For SiSn (Fmmm), the biaxial strain in the (010) plane was sought at which the mean nearest-neighbour distance equalled 2.5135 Å to within 0.0020 Å. All runs used PBEsol in VASP. No runs could be made outside the settings -3.6, -2.4, -1.2 and 0 %.

Run one was done at −3.6 % and gave 2.4764 Å. It was known that stretching a crystal usually moves its atoms apart. As the current value was too low, the search moved to −2.4 %, which gave 2.4883 Å. A straight line through the last two runs reached the target at about +0.1 %. The nearest available setting was 0 %, which gave 2.5128 Å. That value lay within the tolerance, and the search was closed.